MACE-MPA-0 calculations in MACE, done one candidate at a time, are used to find which of 16 crystals with the Heusler structure has a lattice parameter a within 0.0800 Å of 5.3263 Å. Each candidate is listed with its mean atomic mass, which is known beforehand.

<table>
<tr><th>candidate</th><th>mean atomic mass (u)</th></tr>
<tr><td>ZrCu2Ag</td><td>81.5</td></tr>
<tr><td>TaAl2Ni</td><td>73.4</td></tr>
<tr><td>Zn2AuPd</td><td>108.5</td></tr>
<tr><td>MnCo2Si</td><td>50.2</td></tr>
<tr><td>MnGaPt2</td><td>128.7</td></tr>
<tr><td>TaMn2Al</td><td>79.5</td></tr>
<tr><td>Sr2AuAs</td><td>111.8</td></tr>
<tr><td>MnCuPd2</td><td>82.8</td></tr>
<tr><td>Li2SnPb</td><td>84.9</td></tr>
<tr><td>Mn2CdHg</td><td>105.7</td></tr>
<tr><td>SmLuIn2</td><td>138.7</td></tr>
<tr><td>V2FeW</td><td>85.4</td></tr>
<tr><td>TiFe2C</td><td>42.9</td></tr>
<tr><td>TmInAg2</td><td>124.9</td></tr>
<tr><td>FePd2Pt</td><td>115.9</td></tr>
<tr><td>LiIn2Sn</td><td>88.8</td></tr>
</table>

Among crystals with the Heusler structure, a higher mean atomic mass has mostly gone with a larger lattice parameter a in earlier results. This guides which candidate to try next.

1. Starting with SmLuIn2, we obtain 7.5443 Å.
2. The result lies above the target, so we pick MnCo2Si, whose mean atomic mass of 50.2 u is lower. Its result is 5.6058 Å.
3. This is too high, so we move to a crystal with a lower mean atomic mass: TiFe2C, with 42.9 u. It gives 5.3233 Å.

This meets the target: TiFe2C has 5.3233 Å, found in three runs.